# Which of the crystals that contain titanium has the wanted band gap

This search looks among 11 crystals that contain titanium for one with a band gap of 3.349 eV, within 0.100 eV. Candidates are calculated one by one with r2SCAN in Quantum ESPRESSO 7.5. All structures come from an earlier relaxation with PBEsol.

For each candidate, the known mean atomic mass is shown in the table.

```
candidate	mean atomic mass (u)
BaSrTi2O6 (Fm-3m)	41.67
Ti4Nb4C5 (Cm)	47.93
BaSrTi2O6 (P4/mmm)	41.67
ZrTi2TaSi4 (Pmmm)	60.03
TiO2 (P1)	26.62
HfTiRuN3 (P3m1)	61.57
BaSrZrTiO6 (Pmm2)	46.00
Sr3TiO5 (I4/mcm)	43.41
HfTiVN3 (P3m1)	53.22
TiMnO3 (Imma)	30.16
Ti2WMoSi4 (Pmm2)	60.98
```

Among crystals that contain titanium, a higher mean atomic mass mostly goes with a smaller band gap. This follows from earlier results and guides the search.

We start with HfTiVN3, which gives 0.000 eV.

This is under the target. Next is TiMnO3, with a lower mean atomic mass of 30.16 u. The result is 1.280 eV.

Too low. A crystal with a lower mean atomic mass is next. TiO2 has 26.62 u and gives 4.236 eV.

This search closes without a result. The target is 3.349 eV. The results so far place the wanted mean atomic mass between 26.62 u and 30.16 u. No untried candidate has a value there. The best result was 4.236 eV, for TiO2.